At which biaxial strain in the (001) plane does the volume per atom of FeF2 (rutile) reach 12.037 Å³, within 0.020 Å³? Calculations with r2SCAN in GPAW can answer this. Runs were possible at a fixed set of settings only. These were -1, 0, +1 and +2 %.

At 0 %, the calculation gives 12.153 Å³. The current value is too high. Here the physics helps, since stretching a crystal usually gives it more volume. The next setting is therefore -1 %. It gives 12.033 Å³. This is close enough to the target of 12.037 Å³. The search stops after two runs. To hit 12.037 Å³ exactly, the setting would be roughly -0.97 %, judging by interpolation between the runs.